Calculations with PBEsol in the unnamed code are used to identify, among 13 crystals of space group Immm, a crystal with a minimum direct gap of 0.833 eV, within 0.070 eV. Candidates are taken one at a time.

Values of formation energy from earlier calculations are available for all candidates and are given below.

```
candidate,formation energy (eV/atom)
Sc2Se3,-1.70
NaLiCu2O2,-1.04
Zr4TiO10,-3.34
Hf3SnO8,-3.05
Hf3SiO8,-3.22
NaLiCu2Se2,-0.47
Hf2TiO6,-3.26
NaLiCu2S2,-0.61
Mg2SnSe3,-0.94
Sc3Al2N5,-1.71
SiGe2SnO8,-1.93
Al3In2N5,-0.54
Ge3SnO8,-1.71
```

The choice was guided by a trend found in earlier results for crystals of space group Immm: where the formation energy is higher, the minimum direct gap is mostly smaller. For the first candidate, Hf3SiO8, the minimum direct gap comes out as 2.682 eV. To lower the result, a candidate with a higher formation energy is selected: NaLiCu2Se2 (−0.47 eV/atom), giving 0.793 eV. Its value lies within the tolerance, and it is thus the crystal sought.